**Biaxial strain in the (100) plane as a control on the density of Ga3AsN2 (I-4m2)**

For Ga3AsN2 (I-4m2), the goal is a density of 6.169 g/cm³ within 0.020 g/cm³, and the biaxial strain in the (100) plane that gives it is sought through AM05 calculations in VASP. Runs are possible at -4.5, -3, -1.5 and 0 % only, so the answer has to be one of these settings.

At 0 %, the first run yields 5.944 g/cm³. The value so far is too low. Since stretching a crystal usually lowers its density, the next setting is -3 %, which gives 6.173 g/cm³. With this value inside the tolerance, the search stops after two runs.